Here we search 10 crystals of space group R-3m for one with a Fermi velocity of 4.06 ×10⁵ m/s, with a tolerance of 0.40 ×10⁵ m/s. Each step is a PBE calculation in the unnamed code for a single candidate. Earlier calculations give the mean nearest-neighbour distance for every candidate, as shown in the following table.

| candidate | mean nearest-neighbour distance (Å) |
|---|---|
| AlAuTe2 | 2.889 |
| MgPb | 3.199 |
| TlCuO2 | 1.946 |
| Ba2N | 2.761 |
| GaSn | 3.173 |
| AlCuTe2 | 2.825 |
| Mo2SiC | 2.263 |
| CoPdO2 | 1.937 |
| Hg2BiBr | 3.107 |
| AlAgTe2 | 2.889 |

Earlier results tell us something helpful about crystals of space group R-3m: those with a larger mean nearest-neighbour distance mostly have a higher Fermi velocity. We let this guide the search.

Starting with Hg2BiBr, we get a Fermi velocity of 5.74 ×10⁵ m/s. To bring the value down toward the target, we try AlAuTe2, with a smaller mean nearest-neighbour distance of 2.889 Å. The result is 7.18 ×10⁵ m/s. This is a reminder that a rule of thumb can fail: AlAuTe2 took us further from the target. The mean nearest-neighbour distance is not the only factor, so we keep searching. We are above the target, so we go to Mo2SiC, whose mean nearest-neighbour distance of 2.263 Å is smaller. This gives 3.95 ×10⁵ m/s. This is within the tolerance of the target, so this crystal is the one we were looking for.